The shortest interatomic distance of CaSe (rock salt) should come to 2.906 Å, within 0.003 Å. Calculations in the unnamed code with PBEsol show at which biaxial strain in the plane normal to [111] this happens. Runs are possible only at -2.5, -1.67, -0.83, -0.42, 0, +0.83 and +2.08 %.

A run at 0 % opens the search with 2.934 Å. With the value too high, the search turns to −1.67 %, because stretching a crystal usually moves its atoms apart. The run gives 2.914 Å. A straight line through the last two results puts the target at roughly −2.34 %. At −2.5 %, the nearest setting available, the value is 2.905 Å. That is within the tolerance. The search ends after three runs.